The maximum zone-centre phonon frequency without LO shift of 10 crystals of the WC type is calculated one by one with PET-OMat-S in UPET 0.3.1 until one comes to 59.39 cm⁻¹ within 10.00 cm⁻¹. Known volume per atom of the candidates, from earlier calculations:

| candidate | volume per atom (Å³) |
|---|---|
| VN | 8.6 |
| NiMo | 13.4 |
| TaN | 11.0 |
| AlW | 15.7 |
| CuRh | 13.2 |
| NbC | 11.8 |
| NbN | 11.1 |
| TaP | 15.9 |
| WC | 10.6 |
| PtTe | 22.7 |

The candidates are crystals of the WC type. Earlier results for crystals of the WC type indicate that a larger volume per atom mostly comes with a lower maximum zone-centre phonon frequency without LO shift, and this guides which candidate is tried.

The search begins with AlW, whose maximum zone-centre phonon frequency without LO shift comes out at 369.97 cm⁻¹. The result exceeds the target. Next is PtTe, whose volume per atom is larger at 22.7 Å³, and it gives 64.19 cm⁻¹. This matches the target of 59.39 cm⁻¹ within the tolerance, so the crystal is the one looked for.